A wanted band gap among films with (110) faces that contain oxygen

Target: a band gap of 2.3 eV, tolerance 0.1 eV, among 10 films with (110) faces that contain oxygen. The calculations use PBEsol in GPAW and treat one candidate at a time. Earlier calculations supply the mean nearest-neighbour distances listed here for all candidates.

| candidate | crystal structure | film | mean nearest-neighbour distance (Å) |
|---|---|---|---|
| CdO(110) | zinc blende | 9.0 Å | 2.1322 |
| Ba2CaMoO6(110) | Fm-3m | 11.8 Å | 2.1112 |
| YAsO4(110) | I4_1/amd | 10.0 Å | 1.8041 |
| TaO2(110) | I4_1/amd | 5.7 Å | 1.9115 |
| ZnO(110) | zinc blende | 6.5 Å | 1.8993 |
| CaSO4(110) | F-43m | 9.0 Å | 1.5885 |
| Ta2O5(110) | Cmmm | 11.1 Å | 1.9056 |
| TiO2(110) | C2/m | 10.7 Å | 1.8289 |
| NaNO2(110) | Imm2 | 8.9 Å | 1.5496 |
| ZrHfO4(110) | I4_1/a | 7.1 Å | 2.0077 |

In films with (110) faces that contain oxygen, a larger mean nearest-neighbour distance usually comes with a smaller band gap, according to earlier results. The search relies on this.

We start with TaO2(110). Its band gap comes out as 0.0 eV.

Since the value is too low, we choose CaSO4(110), whose mean nearest-neighbour distance is smaller at 1.5885 Å. Its result is 4.2 eV.

From a straight line through the last two points, the target falls at a mean nearest-neighbour distance of about 1.7346 Å. We take YAsO4(110) (1.8041 Å), the nearest one left, and get 3.5 eV.

The value is too high. Next comes Ta2O5(110), with a larger mean nearest-neighbour distance of 1.9056 Å, and it gives 2.3 eV.

The candidate Ta2O5(110) meets the target with 2.3 eV, after four runs.